## Search over share of Ba replaced by Sr for a target band gap in BaLiP (P6_3/mmc)

We look for the share of Ba replaced by Sr that gives BaLiP (P6_3/mmc) a band gap of 1.143 eV, to within 0.020 eV, using LDA in GPAW 26.7.0. The only settings we can calculate are 0, 25, 50, 75 and 100 %.

First run at 75 %: 0.983 eV. Below target, direction unknown. Second run at 100 %: 1.148 eV. This is within the tolerance, so the search stops here. Between the runs, interpolation places exactly 1.143 eV at roughly 99.2 %.